The aim of this search is to find the share of C replaced by B at which the density of states near the Fermi level of VWC2 (Pmm2) reaches 0.654 states/eV per atom, within 0.005 states/eV per atom. Each setting is checked by a calculation with r2SCAN in VASP 6.6.1. The available settings are 0, 6.25, 12.5 and 25 %, and runs at any other setting are not possible.

Starting at 12.5 %, the workflow obtains 0.713 states/eV per atom.

The value lies above the target. Since one run alone does not reveal the direction, a second run is made at 25 %, which gives 0.778 states/eV per atom.

Drawing a straight line through the two most recent results puts the target near 1.2 %, so the next run uses the closest available setting, 0 %, and obtains 0.651 states/eV per atom.

With this, the target of 0.654 states/eV per atom is met within the tolerance, and no further runs are needed.